## Screening crystals that contain niobium for a target volume per atom

Among 13 crystals that contain niobium, a crystal is sought whose volume per atom equals 16.5 Å³ to within 0.3 Å³. Candidates are calculated one after the other with PBEsol in ABINIT.

The known mean atomic masses of the candidates are listed in the table below.

\begin{tabular}{lr}
\hline
candidate & mean atomic mass (u) \\
\hline
TaNb2C3 (P-6m2) & 67 \\
TiNbN2 (P4/mmm) & 42 \\
NbCo6W (P-6m2) & 79 \\
TaNb3Sb4 (C2) & 118 \\
Na2NbSbO6 (R-3) & 36 \\
TiNbC2 (P4/mmm) & 41 \\
TiNb2Si6 (C222) & 45 \\
NbW3 (Cmmm) & 161 \\
Ta3NbC4 (I4/mmm) & 85 \\
NaNbO3 (P4mm) & 33 \\
TaNb2W (Heusler) & 138 \\
ScNbGe2O8 (I-4m2) & 34 \\
Nb3W5 (Im-3m) & 150 \\
\hline
\end{tabular}

Earlier results for crystals that contain niobium show that those with a higher mean atomic mass mostly have a larger volume per atom. This guides the choice of candidates. The first candidate is NaNbO3, whose volume per atom comes out as 12.4 Å³. With the value too low, Ta3NbC4 is chosen next for its higher mean atomic mass of 85 u. Its result is 11.0 Å³. The value obtained for Ta3NbC4 departs from the target rather than approaching it. This shows that the mean atomic mass is not the only relevant factor, and further candidates are considered. Since the value is too low, a candidate with a higher mean atomic mass follows, namely Nb3W5 with 150 u. The calculation gives 16.3 Å³. This crystal is therefore the one sought, and the search ends.